# A search among crystals of space group P6/mmm that contain platinum for a given density

Target: a density of 8.450 g/cm³, within 0.200 g/cm³. Candidates: 9 crystals of space group P6/mmm that contain platinum. Method: PET-OMat-S in UPET, one candidate per run.

For each candidate, the known mean atomic mass is given below.

```
candidate    mean atomic mass (u)
LuPt5                      191.73
YPt5                       177.38
Li2Pt                       69.65
Ce2Pt3Ru3B4                100.99
ScPt5                      170.06
YbPt5                      191.41
AgPt3B                     140.78
La2Pt3Ru3B4                100.79
CaHfPt10                   180.78
```

The choice follows a trend from earlier results for crystals of space group P6/mmm that contain platinum: where the mean atomic mass is higher, the density is mostly higher. For CaHfPt10, the first candidate, the density is 16.607 g/cm³. Since the value is too high, we try Li2Pt. Its mean atomic mass of 69.65 u is lower. The result is 8.555 g/cm³. This crystal is the one sought, and the search stops.